Which of 13 gallium-doped crystals that contain nitrogen has a change in volume per atom of 2.1 %, within 0.1 %? Runs with PBEsol in the unnamed plane-wave code test one candidate at a time.

Earlier calculations give the distance to the site's neighbours of each candidate. The table lists them.

```
candidate	crystal structure	defect	mean distance to neighbours (Å)
SiGe5N8	Pm	Ga-doped, cell of 28 atoms	1.89
Ge2SnN4	P2_1/m	Ga-doped, cell of 42 atoms	1.91
MnSiN2	Pna2_1	Ga-doped, cell of 32 atoms	1.92
ZnSiN2	I-42d	Ga-doped, cell of 40 atoms	1.99
SiGeN2O	P2_1	Ga-doped, cell of 30 atoms	1.87
Al6C3N2	R-3m	Ga-doped, cell of 44 atoms	1.93
ZnCN2	I-42d	Ga-doped, cell of 48 atoms	2.08
BN	wurtzite	Ga-doped, cell of 72 atoms	1.79
Ti2AlN	P6_3/mmc	Ga-doped, cell of 32 atoms	2.88
CuPN2	I-42d	Ga-doped, cell of 32 atoms	1.89
Mg2InSbN4	Pmn2_1	Ga-doped, cell of 64 atoms	1.98
YScIn2N4	R-3m	Ga-doped, cell of 32 atoms	2.23
Si3N4	P31c	Ga-doped, cell of 28 atoms	1.88
```

Guide for the search: in earlier results for gallium-doped crystals that contain nitrogen, the change in volume per atom is mostly smaller where the distance to the site's neighbours is larger. The search starts with Ga-doped YScIn2N4. Result: -0.6 %. This is too low. The next choice is Ga-doped SiGeN2O, whose distance to the site's neighbours is smaller, at 1.87 Å. It gives 2.5 %. A straight line through the last two results puts the target at a distance to the site's neighbours of about 1.92 Å. Of the candidates left, Ga-doped MnSiN2 comes nearest with 1.92 Å, and it gives 0.9 %. The last result is too low, so the search moves to a smaller distance to the site's neighbours. Ga-doped Si3N4 (1.88 Å) gives 2.1 %. It matches 2.1 % within the tolerance. The search ends with this crystal.